Which biaxial strain in the (0001) plane brings the strain normal to the plane of LiF (wurtzite) to 1.2 %, within 0.3 %? PBEsol calculations in VASP 6.6.1 give the answer. We can run at -2, -1, +1 and +2 % only.

The search starts at +2 %, which gives −3.4 %. A crystal that is stretched in a plane usually gets thinner across it. With the current value too low, the next setting is +1 %, which yields −1.5 %. Drawing a straight line through the last two results puts the target near −0.4 %. The closest available setting is −1 %, which gives 1.3 %. This meets the target of 1.2 % within tolerance, and no further runs are needed.

In order of execution, the runs described above were:

```json
[
  {"strain (%)": 2, "normal strain (%)": -3.4},
  {"strain (%)": 1, "normal strain (%)": -1.5},
  {"strain (%)": -1, "normal strain (%)": 1.3}
]
```